# A target elastic constant C13 among crystals of space group R32 that contain oxygen

Which of 10 crystals of space group R32 that contain oxygen has an elastic constant C13 of 109.0 GPa, within 4.0 GPa? The elastic constant C13 is calculated with PET-OMat-S in UPET for one candidate at a time. Values of the mean nearest-neighbour distance for all candidates are available from earlier calculations and appear below.

```
candidate  mean nearest-neighbour distance (Å)
CrFeO3                                   2.004
Mn3Au3O8                                 2.010
LaTi2PbO6                                2.110
LiTiC2O6                                 1.473
SnO2                                     1.962
VFeO3                                    2.009
Co3Au3O8                                 1.963
GeO2                                     1.761
CrCoO3                                   1.945
LiCrC2O6                                 1.471
```

For crystals of space group R32 that contain oxygen, earlier results indicate that the elastic constant C13 is mostly higher where the mean nearest-neighbour distance is larger. The search uses this as a guide.

First comes SnO2, with an elastic constant C13 of 24.6 GPa. The value falls short, so the choice falls on a larger mean nearest-neighbour distance: LaTi2PbO6 (2.110 Å) yields 119.3 GPa. With the result above the target, Mn3Au3O8 is chosen for its smaller mean nearest-neighbour distance of 2.010 Å. It gives 111.0 GPa. Since this is within the tolerance of the target value, this crystal is the one that was looked for, found after three runs.